## Worked example: finding the biaxial strain in the (001) plane at which NaZnAs (P4/nmm) reaches a chosen volume per atom

In this exercise we ask at which biaxial strain in the (001) plane the volume per atom of NaZnAs (P4/nmm) reaches 20.37 Å³, within 0.03 Å³. We answer it with r2SCAN calculations in GPAW. For this exercise, a calculation can be done at 0, +0.75, +1.5 and +2.25 %, but not in between or beyond these values.

At 0 %, the first calculation gives 20.15 Å³.

The value so far is too low. Since stretching a crystal usually gives it more volume, the next setting should be +0.75 %. It gives 20.36 Å³.

This is within the tolerance, so the search ends here.